At which share of Rh replaced by Pt does the density of Rh (fcc) come to 12.62 g/cm³, within 0.40 g/cm³? We determine this with PBEsol in the unnamed plane-wave code. The available settings are 0, 37.5, 62.5, 75 and 100 %, and no others.

Our first run uses 62.5 % and returns 18.44 g/cm³.
The result exceeds the target, but one run alone does not indicate the direction. A second run at 75 % gives 19.50 g/cm³.
We reverse direction and run at 0 %, since the last step leads away from the target. This yields 12.66 g/cm³.
With this value inside the tolerance, no further run is needed.